## Pressure required for a given lattice parameter b in ZnCdSeS (Pmm2)

The search determines the pressure at which the lattice parameter b of ZnCdSeS (Pmm2) reaches 4.053 Å to within 0.002 Å, using PET-MAD-S 1.6 calculations in UPET 0.3.1. The computed data cover only the settings 0, 0.5, 1 and 1.5 GPa.

A first calculation at 0 GPa yields 4.077 Å. With the current value too high, the search moves to 0.5 GPa, because pressure usually shortens the lattice parameters. This setting gives 4.065 Å. By a straight line through the two latest runs, the target lies at about 1.00 GPa, so 1 GPa is next, giving 4.054 Å. The target of 4.053 Å is thus met within the tolerance.